The question was which of 8 crystals that contain aluminium had a band gap of 1.26 eV, within 0.10 eV. The band gap was calculated for one candidate at a time with HSE06 in VASP 6.6.1. The crystal structures had been relaxed with PBE before these calculations. Each candidate's mean atomic mass had been known before the search and is given here.

```
candidate          mean atomic mass (u)
AlSb (wurtzite)                   74.37
YAl3N4 (Cm)                       28.23
Al2GaInO6 (Cm)                    33.45
AlIn4SbAs6 (C222)                 88.13
Al2S3 (R-3c)                      30.03
LiAlS2 (R3m)                      24.51
Al2O3 (R-3c)                      20.39
AlFe2BiO6 (R3)                    44.36
```

Among crystals that contain aluminium, a higher mean atomic mass had mostly gone with a smaller band gap in earlier results. The choice was guided by this.

1. First, YAl3N4 was taken, giving a band gap of 3.62 eV.
2. The result was too high, so a crystal with a higher mean atomic mass was taken next: AlFe2BiO6, whose mean atomic mass is 44.36 u. It gave 2.61 eV.
3. The value lay above the target, so AlSb, with a higher mean atomic mass (74.37 u), followed. It gave 1.60 eV.
4. A straight line through the last two results put the target at a mean atomic mass of about 84.47 u. Of the remaining candidates, AlIn4SbAs6 came nearest, at 88.13 u, and it gave 0.00 eV.

The search stopped at this point. Its guiding rule, applied to the results obtained so far, pointed to a mean atomic mass between 74.37 u and 88.13 u. No untried candidate had a mean atomic mass in that interval. The nearest value found was 1.60 eV, for AlSb.